Screening crystals that contain manganese by Fermi velocity

The question is which of 12 crystals that contain manganese has a Fermi velocity of 1.88 ×10⁵ m/s, to within 0.10 ×10⁵ m/s. The Fermi velocity is calculated for one candidate at a time with VASP 6.6.1 at the PBE level. The table below lists the volume per atom of each candidate, taken from calculations carried out previously.

```
candidate     structure  volume per atom (Å³)
MnCuSb     half-Heusler                18.804
MnCuSe2            R-3m                18.099
NbMnBi2           P-3m1                23.749
Mn2Pd             P-3m1                14.775
NbMnSb2           P-3m1                21.285
MnNiGeSn          F-43m                16.916
MnFe2Ni            P3m1                10.727
Mn2ZnPt            P4mm                14.158
Mn3Ge        Cu3Au type                12.130
Mn2CoNi          P4/mmm                12.124
MnCoNiSn          F-43m                13.777
LiMnO2             R-3m                 9.331
```

Among crystals that contain manganese, a larger volume per atom has generally gone together with a higher Fermi velocity in earlier results. The search makes use of this.

For MnNiGeSn, the first crystal calculated, the Fermi velocity is 3.52 ×10⁵ m/s.

Being too high, the result points towards a smaller volume per atom. The choice falls on Mn3Ge (12.130 Å³), which gives 1.86 ×10⁵ m/s.

The result agrees with the target of 1.88 ×10⁵ m/s to within the tolerance, so this crystal is the one required.